The task is to find a crystal with a minimum direct gap of 1.812 eV, within 0.100 eV, among 11 crystals that contain aluminium. Calculations run one by one with PBE in VASP 6.6.1. Earlier calculations give the mean nearest-neighbour distance for every candidate. These values are listed here.

```
candidate,structure,mean nearest-neighbour distance (Å)
Al3Ga3As2P4,Pmm2,2.405
Al4Sb2AsP,P-42m,2.509
YSc2Al2N5,Cm,2.111
AlInO3,R3m,1.956
AlInCdO4,R3m,2.018
ScAl2N3,Cm,1.932
ScAl2Ga3N6,P31m,1.944
Al2PbO4,Ama2,1.849
CaZrAl2O6,R32,1.951
Al3In2As3P2,R3m,2.475
Al2GaN3,I-4m2,1.916
```

Guide for this search: among crystals that contain aluminium, those with a larger mean nearest-neighbour distance mostly have a smaller minimum direct gap. This comes from earlier results.

Starting candidate: AlInCdO4, with 1.066 eV.

The result is below the target. Al2PbO4 has a smaller mean nearest-neighbour distance (1.849 Å) and is tried next. It gives 3.962 eV.

Linear estimate from the last two results: mean nearest-neighbour distance of about 1.974 Å. Nearest remaining candidate: AlInO3, 1.956 Å. Result: 2.272 eV.

Search ended without a match. From the results so far and the search rule, the wanted crystal should have a mean nearest-neighbour distance between 1.956 Å and 2.018 Å. No untried candidate has a mean nearest-neighbour distance in that range. Closest result: AlInO3, at 2.272 eV.